# Finding a crystal with a given band gap among crystals of space group I-4

Which of 8 crystals of space group I-4 has a band gap of 4.2 eV, within 0.1 eV? To find out, we calculate the band gap with HSE06 in VASP 6.6.1, one candidate at a time. Before these calculations, the structures had been relaxed with another method, LDA.

The table below gives the known mean atomic mass of each candidate.

| candidate | mean atomic mass (u) |
|---|---|
| Si5GeN8 | 23.22 |
| SrTiSnPbO6 | 55.74 |
| Sc2CdS4 | 47.22 |
| SrHfTiPbO6 | 61.72 |
| AgAuHgSiTe4 | 130.49 |
| TiSi5N8 | 21.45 |
| Hf5GeN8 | 76.94 |
| BaCaHfTiO6 | 49.98 |

For crystals of space group I-4, earlier results show that the mean atomic mass and the band gap mostly move in opposite directions, so that a higher mean atomic mass goes with a smaller band gap. We used this trend to pick the next candidate.

Our first choice is SrHfTiPbO6, with a calculated band gap of 3.8 eV. We need to bring the value up, so the next crystal should have a lower mean atomic mass. We pick BaCaHfTiO6 (49.98 u) and get 4.4 eV. From a linear estimate based on the last two results, a mean atomic mass of about 53.89 u should reach the target. The best match left is SrTiSnPbO6, at 55.74 u, which gives 4.2 eV. This is the crystal we were looking for, so the search ends here after three runs.